Problem: determine the biaxial strain in the (0001) plane that gives K2NaCl3 (P-3m1) a mean nearest-neighbour distance of 3.0479 Å ± 0.0020 Å. Method: PBE, as run in GPAW. Calculations are available only at the following settings: -1.5, -0.75, 0, +0.75 and +1.5 %.

At 0 %, the starting point, the result is 3.0341 Å. So far the value is too low. It is known that stretching a crystal usually moves its atoms apart. The search therefore moves to +1.5 %, with the result 3.0520 Å. The target is bracketed by the runs at 0 % and +1.5 %. At +0.75 %, in between, the result is 3.0428 Å. The target of 3.0479 Å falls between the results of two adjacent settings, +0.75 % and +1.5 %. Both miss the tolerance. The nearer result belongs to +1.5 % and is 3.0520 Å. On a straight line between the two results, the target is reached at about +1.17 %.